Adjusting the thickness of a film with (001) faces to set the density of states near the Fermi level of Al2Co (I4/mmm)

We seek the thickness of a film with (001) faces at which Al2Co (I4/mmm) has a density of states near the Fermi level of 1.300 states/eV per atom, to within 0.030 states/eV per atom, and determine it with PBEsol calculations in VASP. We are restricted to the settings 4.1, 8.3, 12.4 and 16.6 Å, since these are the only ones for which calculations can be run.

At 12.4 Å, the starting point, the result is 0.786 states/eV per atom. The result falls short of the target. One run cannot show the direction, so we try 8.3 Å as well and obtain 1.095 states/eV per atom. The step was in the right direction but too short. A run further on, at 4.1 Å, gives 1.282 states/eV per atom. With this result inside the tolerance, the search is complete. It took three runs.

Taken together, the runs just described form the sequence shown in the table below.

```
thickness (Å)  DOS within 0.2 eV of the Fermi level (states/eV per atom)
12.4                                                               0.786
8.3                                                                1.095
4.1                                                                1.282
```